## Electron affinity screening across sheets that contain tin

Which of these 11 sheets that contain tin reaches an electron affinity of 5.123 eV, to within 0.090 eV? Candidates were calculated one by one, HSE06@PBE in GPAW. All calculations use structures relaxed previously with PBE+D3(BJ). The table lists the band gap for each candidate, from previous calculations.

| candidate | form | band gap (eV) |
|---|---|---|
| SnO | 3 layers | 2.470 |
| PtSnS4 | 3 layers | 1.855 |
| SnP2S6 | 2 layers | 2.123 |
| BaSnF4 | 2 layers | 4.372 |
| ZrSnSe3S | single layer | 1.596 |
| HfSn2SeS5 | single layer | 1.399 |
| ZrHfSn2S8 | single layer | 2.224 |
| ZnSn2O3 | 2 layers | 1.841 |
| SnSe2 | parallel, Se over a deeper Se | 1.245 |
| ZrSn3S8 | 2 layers | 1.747 |
| GeSnS4 | single layer | 1.739 |

For sheets that contain tin, previous results show a trend: larger band gap, mostly smaller electron affinity. The choice of candidates follows it. Starting with SnP2S6, the electron affinity comes out as 4.734 eV. Too low. Moving to a smaller band gap, I ran ZnSn2O3 (band gap 1.841 eV) and got 2.968 eV. Contrary to the rule of thumb, ZnSn2O3 lands further from the target, so more than band gap matters. Since the value is too low, a smaller band gap is needed. SnSe2, with 1.245 eV, gives 5.123 eV. That is close enough to 5.123 eV to be within the tolerance, so this crystal is the one sought.